What pressure brings the volume per atom of CoCu2SiS4 (I-42m) to 16.96 Å³, within 0.09 Å³? This was settled by calculations with MACE-MPA-0, using MACE. Calculations are restricted to the settings 0, 2.5, 5 and 10 GPa, and no others can be run.

A first run was made at 0 GPa and gave 17.71 Å³. So far the value is too high. The next setting, 2.5 GPa, was picked on the side indicated by the fact that pressure lowers the volume per atom, and it gave 17.15 Å³. The last step went the right way but not far enough, so 5 GPa, further on, was run next. It gave 16.69 Å³. The target of 16.96 Å³ could not be met within the tolerance. It falls between the results for 2.5 GPa and 5 GPa, two neighbouring settings, and of these 2.5 GPa is closer, with 17.15 Å³. Interpolating linearly between the two results places the target at about 3.5 GPa.